# Locating the share of P replaced by As at which Al3Ga2InP6 (Cm) attains a target density

For Al3Ga2InP6 (Cm), we seek the share of P replaced by As that yields a density of 3.4 g/cm³ to within 0.1 g/cm³, by means of MACE-MPA-0+D3(BJ) calculations in MACE. The settings considered here are limited to 0, 33.3, 66.7, 83.3 and 100 %.

At 83.3 %, the first run returns 4.4 g/cm³. With the result too high and only one point available, the trend cannot be inferred, so we also calculate at 100 %, obtaining 4.6 g/cm³. The last step went the wrong way, so 66.7 %, on the other side, is tried next, returning 4.2 g/cm³. The last two runs, joined by a straight line, indicate a setting of about 0 %. The nearest available choice is 0 %, returning 3.4 g/cm³. As this matches 3.4 g/cm³ within the tolerance, the procedure is complete after four runs.